In this example we had 9 crystals that contain copper and wanted to find one with a mean nearest-neighbour distance of 2.58 Å, within 0.01 Å. We calculated the mean nearest-neighbour distance with PBEsol in the unnamed code, one candidate at a time.

We already had the mean atomic mass of all candidates, as shown in the table below.

```
candidate    structure  mean atomic mass (u)
CoCuAg            P3m1                    77
NbCu6Mo         P4/mmm                    71
ZnCu              Pmma                    64
InCu4            P-6m2                    74
RbAlCuN2         P-4m2                    41
Al3CuAs2Se2      P-4m2                    57
Ta2CuRu         I4/mmm                   132
La2ZnCu2Sn          Pc                    98
CoCuAgSn           R3m                    87
```

We used a trend seen in earlier results for crystals that contain copper: those with a higher mean atomic mass mostly had a larger mean nearest-neighbour distance. This guided which candidate we picked.

1. Our first calculation was for CoCuAg, which gave 2.53 Å.
2. The result was below the target. We therefore picked La2ZnCu2Sn, with a higher mean atomic mass of 98 u, and got 2.63 Å.
3. From a linear estimate through the last two points, the target lay near a mean atomic mass of 88 u. The nearest candidate left was CoCuAgSn, with 87 u. Its result was 2.58 Å.

The value lay within the tolerance, so this crystal was the one, and the search was complete after three runs.